We look for a maximum zone-centre phonon frequency without LO shift of 312.0 cm⁻¹, within 20.0 cm⁻¹, among 11 crystals that contain hafnium. One crystal is calculated at a time. The method is MACE-MPA-0+D3(BJ), and the program is MACE.

Earlier calculations give the volume per atom for every candidate. They are listed here.

| candidate | volume per atom (Å³) |
|---|---|
| Zr2HfSiO8 (I-4) | 10.8 |
| HfPt2Se6 (C2/m) | 22.4 |
| BaSr2Hf3O9 (P4/mmm) | 14.2 |
| HfTiPb2O6 (P4mm) | 13.6 |
| Hf2SiGeO8 (I-4) | 10.1 |
| ZrHf2Se5S (P3m1) | 23.8 |
| Zr2Hf3Se7S3 (P3m1) | 23.5 |
| ZrHfPb2O6 (I4mm) | 14.6 |
| BaHfAl2O6 (Imm2) | 11.1 |
| HfS3 (P2_1/m) | 19.7 |
| ZrHf3O8 (Pmm2) | 11.2 |

Candidates are chosen with one trend in mind. In earlier results for crystals that contain hafnium, those with a larger volume per atom mostly show a lower maximum zone-centre phonon frequency without LO shift. Candidate one is HfTiPb2O6. Its calculated maximum zone-centre phonon frequency without LO shift is 737.6 cm⁻¹. This is too high. So a crystal with a larger volume per atom is next: Zr2Hf3Se7S3, with 23.5 Å³. It gives 313.9 cm⁻¹. The result is within the tolerance of the target. This crystal is the answer, found after two runs.